Target for HfB2 (P6/mmm): volume per atom of 9.522 Å³, tolerance 0.020 Å³. The setting varied is pressure. Calculations use r2SCAN in the unnamed code. Runs are possible only at 0, 2.5, 5, 7.5 and 10 GPa.

At 2.5 GPa the result is 9.786 Å³. As pressure lowers the volume per atom, a value that is too high calls for a step toward 5 GPa. That run gives 9.696 Å³.

A straight line through the last two runs reaches the target near 9.8 GPa. Nearest available setting 10 GPa gives 9.527 Å³. This result is close enough to 9.522 Å³, and the search ends.